Using PBE in VASP 6.6.1, I look for the biaxial strain in the (10-10) plane at which the density of HfMoN2 (P-3m1) equals 11.698 g/cm³, within 0.020 g/cm³. Keep in mind that the calculations cover just -3, -2, -1 and 0 %. Values in between were not computed.

Starting at 0 %, I obtain 11.410 g/cm³. The value so far is too low. Since stretching a crystal usually lowers its density, I know which side to search on, and I try -1 % next. It gives 11.557 g/cm³. I fit a straight line to the last two runs and read off about -2.0 %. The run at -2 %, the nearest available setting, gives 11.703 g/cm³. With 11.703 g/cm³ at -2 %, I have reached 11.698 g/cm³ within the tolerance, after three runs.